Searching crystals that contain phosphorus for a target elastic constant C12

The task is to find, among 13 crystals that contain phosphorus, one with an elastic constant C12 of 144.58 GPa, to within 5.00 GPa. Each candidate is calculated separately with PET-OMat-S in UPET. Previous calculations provide the mean nearest-neighbour distance of each candidate. They are listed in the table below.

| candidate | structure | mean nearest-neighbour distance (Å) |
|---|---|---|
| In5B2As3P4 | R3m | 2.38 |
| V2PN | R-3m | 2.15 |
| Al5P2N3 | R-3m | 2.18 |
| Ba2Pd4Ge3P | P4mm | 2.76 |
| AlInP2 | R3m | 2.43 |
| Rb6AsP | P-6m2 | 3.53 |
| TaP | WC type | 2.54 |
| FeCoP | P-62m | 2.21 |
| AlGa2P2N | P3m1 | 2.15 |
| ZnRhP2 | R3m | 2.28 |
| KMgP | P4/nmm | 2.91 |
| CuPTe2 | R-3m | 2.79 |
| SrTiNi2P2 | R3m | 2.40 |

Earlier data on crystals that contain phosphorus show a tendency that helps here. Those with a larger mean nearest-neighbour distance mostly have a lower elastic constant C12, and the next candidate is chosen accordingly.

For AlInP2, the first candidate, the calculated elastic constant C12 is 44.66 GPa. Since the result lies below the target, we turn to a crystal with a smaller mean nearest-neighbour distance. This is V2PN, at 2.15 Å, and it gives 146.72 GPa. With this result the search is complete, and this is the crystal that was looked for.